# Biaxial strain in the (0001) plane as a control on the minimum direct gap of MoS2 (P6_3/mmc)

At which biaxial strain in the (0001) plane does the minimum direct gap of MoS2 (P6_3/mmc) come to 1.437 eV, within 0.020 eV? Calculations with LDA in ABINIT 10.8.3 are used to answer this. Structures used here come from an earlier relaxation with PBE+D3(BJ). The available settings were limited to 0, +1.2, +2.4 and +3.6 %.

With the setting at 0 %, the first result is 1.699 eV. Starting at the edge of the range produced a result that was too high. The search therefore continues on the one remaining side with +1.2 %, for which the calculation gives 1.568 eV. According to a straight line through the two latest runs, the target should be met near +2.4 %. The nearest setting, +2.4 %, gives 1.449 eV. That result lies close enough to 1.437 eV, so no further run is needed.